Finding the strain along [0001] under uniaxial stress at which GaInP2 (P3m1) reaches a given mean nearest-neighbour distance

At which strain along [0001] under uniaxial stress does the mean nearest-neighbour distance of GaInP2 (P3m1) come to 2.417 Å, to within 0.001 Å? We answer this question with MACE-MPA-0+D3(BJ) calculations in MACE. The search is restricted to the settings at which runs can be performed, namely -1, -0.5, 0, +0.5 and +1 %.

A first calculation at 0 % gives a value of 2.413 Å. Because stretching a crystal usually moves its atoms apart, a result that is too low tells us on which side of the current setting to look. The next run uses +0.5 % and yields 2.415 Å. A straight line through the last two runs reaches the target at about +1.00 %. The nearest available setting is +1 %, which gives 2.418 Å. The result is within the tolerance, so the target of 2.417 Å is met and no further runs are needed.